**Finding the pressure that gives PdPtSiGe (Pm) a set volume per atom**

Search over pressure for PdPtSiGe (Pm): the volume per atom should come to 14.948 Å³ within 0.040 Å³. Calculations: PBEsol, VASP 6.6.1. The available settings are 0, 2.5, 5 and 10 GPa, and no runs can be made at other values.

Initial setting 0 GPa gives 15.374 Å³.

The last result is too high, and pressure lowers the volume per atom. The next run therefore uses 5 GPa and gives 14.954 Å³. That lies close enough to the target of 14.948 Å³, and the search stops here after two runs.